The question in this section is which of 10 films with (010) faces that contain oxygen has a surface energy of 1.473 J/m², to within 0.030 J/m². The surface energy was calculated one candidate at a time with r2SCAN+D3(BJ) in the unnamed code.

Earlier calculations give the mean nearest-neighbour distance for every candidate, as shown in the following table.

```
candidate,crystal structure,film,mean nearest-neighbour distance (Å)
Nb2O5(010),Pmmn,6.4 Å,1.86
SiGeO4(010),Cmmm,12.2 Å,1.78
LaSbO4(010),Pbcn,12.9 Å,2.02
ScTaO4(010),P2/c,17.0 Å,1.93
Zn2SiO4(010),Pbam,9.4 Å,1.82
Ba3MoO6(010),C2/m,6.0 Å,2.11
MgZnO2(010),C2/m,6.0 Å,1.99
Ga2SiGeO7(010),Cm,12.2 Å,1.72
NbAlO4(010),Pbcn,16.9 Å,1.84
YTaO4(010),P2/c,5.5 Å,1.94
```

The choice of candidates was guided by earlier results for films with (010) faces that contain oxygen, in which a larger mean nearest-neighbour distance is mostly accompanied by a lower surface energy.

The first candidate is LaSbO4(010), and its surface energy comes out as 1.190 J/m². Since the result is too low, I moved to ScTaO4(010), whose mean nearest-neighbour distance is smaller at 1.93 Å, and this gives 1.250 J/m². As this is too low, a crystal with a smaller mean nearest-neighbour distance was needed, and Nb2O5(010), at 1.86 Å, gives 0.946 J/m². The result for Nb2O5(010) moved away from the target, against the rule of thumb, so the mean nearest-neighbour distance is clearly not all that matters. The search continues below. Since the result is too low, I moved to Ga2SiGeO7(010), whose mean nearest-neighbour distance is smaller at 1.72 Å, and this gives 1.698 J/m². The last two results give a linear estimate of about 1.76 Å for the mean nearest-neighbour distance. Among those left, SiGeO4(010) comes nearest at 1.78 Å, and its result is 1.490 J/m². SiGeO4(010) meets the target with 1.490 J/m², so the search ended after five runs.